**Finding the biaxial strain in the (001) plane that gives SrTiO3 (cubic perovskite) a chosen minimum direct gap**

We seek the biaxial strain in the (001) plane at which SrTiO3 (cubic perovskite) has a minimum direct gap of 2.749 eV, to within 0.003 eV, and we use r2SCAN in Quantum ESPRESSO 7.5 to find it. The geometries rest on PBE, with which we relax each crystal before the calculations reported here. Our calculations admit no settings other than -1.6, -0.8, 0, +0.8 and +1.6 %.

The first run, at 0 %, gives 2.734 eV.

The result lies below the target. Since a single run does not show the direction, we try +1.6 % next and obtain 2.653 eV.

Moving the wrong way on the last step, we switch to -0.8 %, on the other side, and find 2.743 eV.

The last change points the right way without reaching the target, so we push on to -1.6 %. There we find 2.750 eV.

Here the result reaches the target of 2.749 eV within the tolerance, and the search ends.

An interpolation between the runs puts the exact value of 2.749 eV near -1.486 %.